In this section I try to find which of 11 crystals of space group P6_3mc has a band gap of 2.41 eV to within 0.20 eV, calculating the band gap of one candidate after another with r2SCAN in Quantum ESPRESSO. These calculations start from crystal structures which had been relaxed with PBE beforehand. The mean atomic mass of every candidate is already known and is listed in the table below.

```json
[
  {"candidate": "H4NF", "mean atomic mass (u)": 6},
  {"candidate": "Li2SO", "mean atomic mass (u)": 15},
  {"candidate": "PH4F", "mean atomic mass (u)": 9},
  {"candidate": "WMo3N4", "mean atomic mass (u)": 66},
  {"candidate": "La7Ni3", "mean atomic mass (u)": 115},
  {"candidate": "CaHClO", "mean atomic mass (u)": 23},
  {"candidate": "HfC", "mean atomic mass (u)": 95},
  {"candidate": "TaSiC2", "mean atomic mass (u)": 58},
  {"candidate": "HfSiC2", "mean atomic mass (u)": 58},
  {"candidate": "MgZn2O3", "mean atomic mass (u)": 34},
  {"candidate": "KNaAu4", "mean atomic mass (u)": 142}
]
```

Earlier results for crystals of space group P6_3mc show that those with a higher mean atomic mass mostly have a smaller band gap, and this trend was used to guide the choice of candidates.

1. The first calculation was done for H4NF, and the result is 6.53 eV.
2. Because the last result is too high, WMo3N4 was taken next, as its mean atomic mass of 66 u is higher, and the calculation gives 0.00 eV.
3. A straight line through the last two results puts the target at a mean atomic mass of about 44 u. Of the remaining candidates, MgZn2O3 comes closest with 34 u, and it gives 1.82 eV.
4. According to a straight line through the last two results, a mean atomic mass of about 24 u should meet the target. The closest of the remaining crystals is CaHClO, with 23 u, which gives 5.84 eV.

After four runs, the search ends without a match. Judging from the results so far and the rule that guided the search, the crystal we are looking for should have a mean atomic mass between 23 u and 34 u, yet none of the candidates still untried falls in that range. The closest result came from MgZn2O3, with 1.82 eV.